Calculations with r2SCAN in Quantum ESPRESSO were run on one candidate at a time to find which of 13 crystals that contain phosphorus had a band gap of 1.538 eV, within 0.090 eV. All structures used here had been relaxed beforehand with PBE.

Values of mean atomic mass, available in advance for all candidates, are listed here.

\begin{tabular}{lrr}
\hline
candidate & structure & mean atomic mass (u) \\
\hline
KAg2PS4 & I-42m & 51.8 \\
AlBPN & P3m1 & 20.7 \\
NbP & I4\_1md & 61.9 \\
Al2PN & P3m1 & 24.7 \\
ScAl2BP4 & P3m1 & 29.2 \\
Si3P4 & P6\_3/m & 29.7 \\
ScRuP & P-62m & 59.0 \\
BP & wurtzite & 20.9 \\
ZrHfCoP & Pm & 89.9 \\
SrLi2MgP2O8 & P-3 & 22.6 \\
BaCuP & P6\_3/mmc & 77.3 \\
K4P3Br3 & Cm & 48.9 \\
CoP3 & Im-3 & 38.0 \\
\hline
\end{tabular}

For crystals that contain phosphorus, earlier results indicated that band gap mostly fell as mean atomic mass rose, with a higher mean atomic mass giving a smaller band gap. Candidates were chosen accordingly.

CoP3 was calculated first and gave 0.000 eV. The value was too low. The search moved to a lower mean atomic mass with BP (20.9 u), which gave 1.271 eV. The result was below the target, so the next candidate had a lower mean atomic mass. This was AlBPN (20.7 u), which gave 1.564 eV. This crystal met the tolerance, and the search ended with it. In total, three runs were made.